This search runs through 11 crystals of three elements, one r2SCAN+rVV10 calculation in the unnamed plane-wave code at a time, until a c-axis product of resistivity and mean free path of 15.548 ×10⁻¹⁶ Ω m², within 0.300 ×10⁻¹⁶ Ω m², turns up. The following table collects the volume per atom of each candidate, as known from earlier calculations.

```
candidate  structure  volume per atom (Å³)
Al3Co2Ag      P4/mmm                  12.8
Al3CoNi2       P-3m1                  11.5
AlRh2W        P4/mmm                  13.8
NiAuSn2        P-3m1                  19.3
AuRhSn2        P-3m1                  20.4
Al3Ni2Rh       P-3m1                  12.3
AlNi2Cu       P4/mmm                  11.1
NbAlRh2       P4/mmm                  14.3
Al3Ni2Ag      P4/mmm                  13.1
AlCuPd2       P4/mmm                  13.4
AlCuRh2       P4/mmm                  12.8
```

Among crystals of three elements, a larger volume per atom mostly goes with a larger c-axis product of resistivity and mean free path, according to earlier results. The search uses this to pick its next candidate. First up is AlCuRh2, yielding 7.035 ×10⁻¹⁶ Ω m². The result falls short. The next candidate, NiAuSn2, has a larger volume per atom of 19.3 Å³ and yields 13.956 ×10⁻¹⁶ Ω m². To raise the value, we try AuRhSn2, with a volume per atom of 20.4 Å³, which is larger. It returns 18.341 ×10⁻¹⁶ Ω m². After three runs, the search ends without a match. The results so far and the rule that guides the search put the volume per atom of the wanted crystal between 19.3 Å³ and 20.4 Å³, yet none of the untried candidates falls in that range. The closest result belongs to NiAuSn2, at 13.956 ×10⁻¹⁶ Ω m².